### Tuning the mean nearest-neighbour distance of ThRh2 (P6_3/mmc) by pressure

Using PET-OMat-S in UPET 0.3.1, I searched for the pressure at which ThRh2 (P6_3/mmc) has a mean nearest-neighbour distance of 2.7863 Å, within 0.0020 Å. I can only run the calculation at the following settings: 0, 1.5, 3, 4.5 and 6 GPa.

At 0 GPa, the first run gives 2.8155 Å. So far the value is too high. Since pressure usually brings the atoms closer together, I moved to 3 GPa, which gives 2.7958 Å.

A straight line through the two latest runs points to about 4.4 GPa. The nearest available setting is 4.5 GPa, where I obtained 2.7869 Å. I accepted this value, since it lies within the tolerance, and made no further runs.